Here it is shown how the share of Mg replaced by Li can be found at which the lattice parameter c of MgAl (P2/m) equals 7.561 Å to within 0.009 Å. Each run is a calculation with PBEsol in VASP. Runs are restricted to a fixed set of settings, namely 0, 5.56, 8.33 and 16.67 %.

A value of 7.464 Å is found in the first run, which is made at 16.67 %.
The first run was made at an end of the range, and the value obtained was too low. Only the settings on one side therefore remain, so 8.33 % is tried next. It gives 7.540 Å.
A straight line through the last two runs reaches the target at about 6.0 %. The nearest setting available is 5.56 %, where 7.562 Å is obtained.
The target is therefore met within the tolerance, and the search ends here after three runs.